Among 12 crystals of space group Cmcm that contain fluorine, one with a formation energy of -3.318 eV/atom, within 0.070 eV/atom, is sought. The formation energy is calculated for one candidate after another with PBEsol in VASP.

The table below gives the mean atomic mass, which is known beforehand for each candidate.

| candidate | mean atomic mass (u) |
|---|---|
| NaNiF3 | 27.74 |
| MgCdHF3 | 32.45 |
| CsCu2F3 | 52.83 |
| NaMgF3 | 20.86 |
| GdCN2F | 43.25 |
| MgZnHF3 | 24.61 |
| NaAlF4 | 20.99 |
| ScCN2F | 20.80 |
| Fe4Se3F5 | 46.27 |
| NdCN2F | 40.65 |
| RbBF4 | 28.71 |
| LiMgF3 | 17.65 |

It is known from earlier results for crystals of space group Cmcm that contain fluorine that the formation energy is mostly higher when the mean atomic mass is higher. The search is directed accordingly.

1. RbBF4 is calculated first and yields -3.036 eV/atom.
2. The result exceeds the target, and a candidate with a lower mean atomic mass is therefore chosen, namely MgZnHF3 (24.61 u). It yields -2.182 eV/atom.
3. Contrary to the rule of thumb, MgZnHF3 gives a value further from the target, which shows that the mean atomic mass is not the only factor. The search goes on. As the value is too high, LiMgF3 is calculated next, its mean atomic mass being lower at 17.65 u. The result is -3.255 eV/atom.

The crystal sought is thus found after three runs.